This part of the work searches over biaxial strain in the (001) plane for In5Sb2As3 (I-4m2) until its density matches 5.655 g/cm³ to within 0.008 g/cm³, using PBEsol calculations in VASP 6.6.1. We can carry out the calculations at -2.4, -1.6, -0.8 and 0 %, and at no other settings.

First up is the run at -2.4 %, which gives 5.761 g/cm³. Our current value is too high, and stretching a crystal usually lowers its density. That tells us which side to search, so the next setting was -1.6 %, giving 5.716 g/cm³. A linear estimate from the last two runs points to about -0.52 %. The nearest available setting is -0.8 %, and it gives 5.674 g/cm³. The value moved toward the target but fell short, so the next run is further along, at 0 %, giving 5.634 g/cm³. Settings -0.8 % and 0 % are neighbours, and the target of 5.655 g/cm³ lies between their results, but neither result is within the tolerance. The closest is -0.8 %, with 5.674 g/cm³. A straight line between the two results reaches 5.655 g/cm³ at about -0.42 %.